Calculations with PBEsol in CP2K are used to find at which pressure the density of Ga2B3As2N3 (Cm) equals 5.596 g/cm³, within 0.010 g/cm³. Calculations are available only at 0, 2, 4 and 6 GPa.

The search begins at 0 GPa, which gives 5.438 g/cm³.

So far the value is too low. It is known that pressure raises the density, and this points to 2 GPa as the next setting. The calculation there gives 5.504 g/cm³.

A linear estimate from the two latest runs gives about 4.8 GPa. Running at 4 GPa, the closest available setting, yields 5.569 g/cm³.

Going further in the same direction, the next run is at 6 GPa, which gives 5.629 g/cm³.

No available setting meets the target of 5.596 g/cm³. Its value lies between the results for the neighbouring settings 4 GPa and 6 GPa, but both miss the tolerance. The nearest is 4 GPa, at 5.569 g/cm³, and a linear interpolation places the target at about 4.9 GPa.